### Finding a target Debye temperature among crystals of space group P31m that contain carbon

This search looks for a crystal with a Debye temperature of 769 K, within 10 K, among 8 crystals of space group P31m that contain carbon. Each candidate in turn gets a PET-OMat-S calculation in UPET 0.3.1. The table below lists the known mean atomic mass for every candidate.

```
candidate     mean atomic mass (u)
Ta2Nb3WC3N3                   75.2
Si5SnC6                       27.6
Ta2WMo3C3N3                   76.0
Zn3Si2GeC3S3                  38.1
Zn3SiGe2C3S3                  41.8
Si5PbC6                       35.0
TaSi5C6                       32.8
SiGe5C6                       38.6
```

Earlier results for crystals of space group P31m that contain carbon show that those with a higher mean atomic mass mostly have a lower Debye temperature. This guides the choice of the next candidate. The search begins with Ta2Nb3WC3N3. Its Debye temperature comes out at 552 K. This is too low, so the next candidate has a lower mean atomic mass: Zn3SiGe2C3S3, at 41.8 u. It gives 528 K. With Zn3SiGe2C3S3, the result moves the wrong way despite the rule of thumb. Other factors besides the mean atomic mass matter, and the search goes on. To bring the result up toward the target, we choose a lower mean atomic mass: Si5SnC6 with 27.6 u, giving 915 K. We next calculate TaSi5C6, whose mean atomic mass of 32.8 u lies nearest to the estimate of about 33.0 u from a straight line through the last two results. It gives 767 K. That identifies the crystal in question, which ends the search after four runs.